Suppose we need the in-plane stress of TiSiGe (Fdd2) to be 3.3 GPa, within 0.6 GPa. We find the biaxial strain in the (001) plane that achieves this by calculating with PBE in CP2K 2026.2 at one setting after another. The calculations can only be run at the following settings: -1.6, -0.8, +0.8 and +1.6 %.

To start, we try -1.6 %, which gives -6.5 GPa. The result so far is too low. Since more stretching needs more tensile stress, the next setting should lie on the side that corrects this, so we ran +0.8 %, which gave 2.9 GPa. This result meets the target within the tolerance, so we stopped the search at this point.